**Search among crystals of space group P-62m for a given maximum zone-centre phonon frequency without LO shift**

The task is to find, among 11 crystals of space group P-62m, one with a maximum zone-centre phonon frequency without LO shift of 246 cm⁻¹ to within 8 cm⁻¹. Candidates are calculated one by one with PBEsol in the unnamed code.

For each candidate, the volume per atom has already been calculated. The values are as follows.

| candidate | volume per atom (Å³) |
|---|---|
| Cd6SeS5 | 20.43 |
| HfTiSi | 16.77 |
| Sc3Al3Ga2Ir | 17.27 |
| TiNbGe | 16.08 |
| K5AgS3 | 31.98 |
| Rb5AgTe3 | 47.32 |
| TiNiGe | 13.49 |
| SrF2 | 14.31 |
| TaMo2N3 | 10.15 |
| ZrTiGe | 17.65 |
| GaFe6Ge2 | 11.86 |

Among crystals of space group P-62m, a larger volume per atom has mostly gone with a lower maximum zone-centre phonon frequency without LO shift in earlier results, and the choice is guided by this.

1. Starting with ZrTiGe, one obtains 309 cm⁻¹.
2. With the result above the target, Cd6SeS5 follows, having a volume per atom of 20.43 Å³, which is larger. Its result is 249 cm⁻¹.

The result falls within the tolerance of the target, so this is the crystal being sought.